Task: among 12 crystals that contain bismuth, identify one whose effective hole mass is 0.6 mₑ to within 0.1 mₑ. The effective hole mass is obtained with r2SCAN calculations in VASP, one crystal at a time. The geometries used here come from relaxations with PBEsol.

The following table lists the minimum direct gap for each candidate, taken from earlier calculations.

| candidate | structure | minimum direct gap (eV) |
|---|---|---|
| ZnSiBi2O6 | R3 | 3.529 |
| TlBiTeSe | R3m | 0.430 |
| ZnPbBi2O6 | R3 | 2.236 |
| BiSbTe2S | Pm | 0.448 |
| LiTl2BiCl6 | P4/mmm | 1.908 |
| Rb2LiBiCl6 | P4/mmm | 1.879 |
| TaPb2BiO6 | Amm2 | 2.114 |
| ScGaBi2O6 | R-3 | 3.155 |
| GaInBi2O6 | P-6m2 | 2.321 |
| AlBiO3 | R3m | 3.401 |
| KSn2BiO6 | Amm2 | 2.937 |
| K2LiBiCl6 | P4/mmm | 1.885 |

Earlier results suggest that, for crystals that contain bismuth, a larger minimum direct gap usually comes with a larger effective hole mass, so we choose accordingly. The calculation for ZnPbBi2O6, taken first, gives 2.5 mₑ. Since the value exceeds the target, we choose a smaller minimum direct gap: TlBiTeSe (0.430 eV), which gives 0.1 mₑ. From the last two results, a straight line places the target at about 0.806 eV in minimum direct gap. We take BiSbTe2S (0.448 eV) and obtain 0.1 mₑ. Below target, so the next candidate has a larger minimum direct gap. This is Rb2LiBiCl6, at 1.879 eV, giving 0.3 mₑ. The value is too low. Moving to a larger minimum direct gap, LiTl2BiCl6 (1.908 eV) gives 0.2 mₑ. Contrary to the rule of thumb, LiTl2BiCl6 took the result further from the target. The minimum direct gap alone does not decide the matter, and we go on. Since the value falls short of the target, we choose a larger minimum direct gap: TaPb2BiO6 (2.114 eV), which gives 0.6 mₑ. This crystal therefore meets the requirement, which ends the search.